To find which of 12 films with (11-20) faces has an ionisation energy of 6.001 eV within 0.070 eV, candidates are calculated singly with PBEsol in CP2K. The crystal structures were relaxed beforehand with PBE.

The table lists the band gap of each candidate from earlier calculations.

\begin{tabular}{lrrr}
\hline
candidate & crystal structure & film & band gap (eV) \\
\hline
La2AgIrSb2(11-20) & R3m & 4.7 Å & 0.568 \\
TaGaC2(11-20) & R3m & 8.6 Å & 0.554 \\
Ge3Sn(11-20) & R3m & 6.4 Å, H-capped & 0.872 \\
Al2TeC(11-20) & R3m & 11.0 Å & 0.551 \\
ZnGeN2(11-20) & R3m & 4.8 Å & 0.524 \\
AlCuTe2(11-20) & R-3m & 8.0 Å & 1.823 \\
SrSnSe2(11-20) & R-3m & 8.8 Å & 1.492 \\
MgPbSeS(11-20) & R3m & 4.0 Å & 2.343 \\
AlN(11-20) & wurtzite & 6.3 Å & 2.698 \\
MgZnSe2(11-20) & P3m1 & 6.2 Å & 2.371 \\
Ga2InBiAs2(11-20) & P3m1 & 6.4 Å & 0.264 \\
YAlO3(11-20) & R-3c & 5.3 Å & 3.903 \\
\hline
\end{tabular}

Among films with (11-20) faces, a larger band gap has mostly gone with a higher ionisation energy in earlier results. The search uses this to pick the next candidate. First, TaGaC2(11-20) is calculated: 4.296 eV. With the value too low, the next candidate is AlN(11-20), with a larger band gap (2.698 eV). It yields 5.961 eV. This crystal meets the target of 6.001 eV, so the search stops here.